We want to find the biaxial strain in the (001) plane at which the band gap of Li2SiO3 (Cmc2_1) reaches 5.302 eV, within 0.010 eV. To answer this, we run rev-vdW-DF2 calculations in CP2K. For this question, results are available only for -3.6, -2.4, -1.2 and 0 %.

The first run, at 0 %, gives 5.125 eV.
Since the first run sat at an extreme setting and gave too low a value, only one direction is left to search. The next run used -1.2 %. It gave 5.213 eV.
If we draw a straight line through the last two results, it meets the target near -2.4 %. We therefore run at -2.4 %, the closest available setting, and obtain 5.296 eV.
The result is within the tolerance of the target value, so no further runs are needed. In total the search took three runs.